Search across crystals that contain aluminium for a given formation energy

Among 8 crystals that contain aluminium, we look for one whose formation energy lies within 0.030 eV/atom of −0.322 eV/atom. The calculations use UPET 0.3.1 at the PET-OMat-S level, one candidate at a time. The candidates and their mean nearest-neighbour distance, as found in earlier calculations, are as follows.

| candidate | structure | mean nearest-neighbour distance (Å) |
|---|---|---|
| Al4Ni3Ru | P4/mmm | 2.519 |
| AlIn3P4 | Cm | 2.479 |
| Al4BSb2As3 | R3m | 2.432 |
| Al2Ga6In4Sb9As3 | Cm | 2.643 |
| Ti4AlPbC2 | P-6m2 | 2.342 |
| YScAl2N4 | P4mm | 1.998 |
| Al2CoCu3 | R-3m | 2.388 |
| YAlInN3 | I4mm | 2.095 |

Among crystals that contain aluminium, a larger mean nearest-neighbour distance has mostly gone with a higher formation energy in earlier results. The search uses this to decide which candidate to try. The search starts with Ti4AlPbC2. Its formation energy comes out at −0.654 eV/atom. The result lies below the target. We therefore move to a larger mean nearest-neighbour distance and try AlIn3P4 (2.479 Å), which gives −0.315 eV/atom. The search stops at AlIn3P4, which gives −0.315 eV/atom and so meets the target of −0.322 eV/atom after two runs.